Objective: a band gap of 1.6 eV ± 0.2 eV among 10 crystals of space group R-3. Method: revPBE in GPAW 26.7.0, one candidate per run. Relaxation of the structures had been done separately with PBEsol. Candidates and their known mean atomic masses:

| candidate | mean atomic mass (u) |
|---|---|
| Li8HfO6 | 22.0 |
| SiSn3O8 | 42.7 |
| LiMo6Se8 | 81.0 |
| Li8ZrO6 | 16.2 |
| CsNbF6 | 42.5 |
| Si3GeO8 | 23.7 |
| Li8TiO6 | 13.3 |
| Rh3Se8 | 85.5 |
| ZnSnO3 | 46.4 |
| LiBi6Se8 | 126.2 |

Guiding rule, from earlier results for crystals of space group R-3: the mean atomic mass and the band gap mostly move in opposite directions, so a higher mean atomic mass points to a smaller band gap.

1. The search begins with LiBi6Se8, for which the result is 0.0 eV.
2. The value falls short of the target. Next is Rh3Se8, which has a lower mean atomic mass (85.5 u). Result: 0.0 eV.
3. Below target. The next candidate, ZnSnO3, has a lower mean atomic mass of 46.4 u and returns 1.6 eV.

ZnSnO3 gives 1.6 eV, which is within tolerance. The search is complete after three runs.